## Finding a crystal with a chosen density among crystals of space group I4/mmm that contain nitrogen

Aim: a crystal among 12 crystals of space group I4/mmm that contain nitrogen with a density of 10.6 g/cm³, within 0.2 g/cm³. Method: LAK in VASP, one candidate at a time. Known beforehand is the mean atomic mass of each candidate, as listed here:

| candidate | mean atomic mass (u) |
|---|---|
| Hf3Ti2N5 | 70.1 |
| CrN | 33.0 |
| Sr2TiBr2N2 | 58.7 |
| KN2 | 22.4 |
| TaNb2N3 | 68.1 |
| Y2Sc2GaN5 | 40.7 |
| HfCr2N3 | 54.1 |
| Ti2MoN3 | 39.0 |
| Ti2Nb3N5 | 44.4 |
| HfTi2N3 | 52.7 |
| Ti2WN3 | 53.6 |
| Hf2Ti3C2N3 | 56.7 |

I guide the choice by a trend seen in earlier results for crystals of space group I4/mmm that contain nitrogen: those with a higher mean atomic mass mostly have a higher density.

The first candidate is Sr2TiBr2N2, which gives 4.7 g/cm³. The last value is too low. I continue with Hf3Ti2N5, whose mean atomic mass of 70.1 u is higher, and get 10.5 g/cm³. This is the crystal sought. The search is complete.